Which of 10 crystals of space group F-43m has an elastic constant C44 of 200.3 GPa, within 3.0 GPa? I calculate the elastic constant C44 with PET-MAD-S 1.6 in UPET, one candidate at a time. Here is the volume per atom of each candidate, as known from previous calculations.

| candidate | volume per atom (Å³) |
|---|---|
| LiInPtSn | 18.013 |
| AgAu2Pt | 17.175 |
| TiAlIrW | 14.876 |
| SrLaCd4 | 26.299 |
| BaLaCd4 | 27.443 |
| AlCu2Ag | 13.581 |
| Zn4SO7 | 11.459 |
| CsRbInAgCl6 | 28.694 |
| InCu2Au | 15.575 |
| Ge5SnN8 | 10.441 |

I choose the candidates using a trend from earlier results: among crystals of space group F-43m, the elastic constant C44 is mostly lower where the volume per atom is larger.

My first calculation is for SrLaCd4, which gives 29.8 GPa.

I need a higher value, so I go to a crystal with a smaller volume per atom. For Ge5SnN8, with 10.441 Å³, I get 200.8 GPa.

This is the crystal I was looking for, so the search ends after two runs.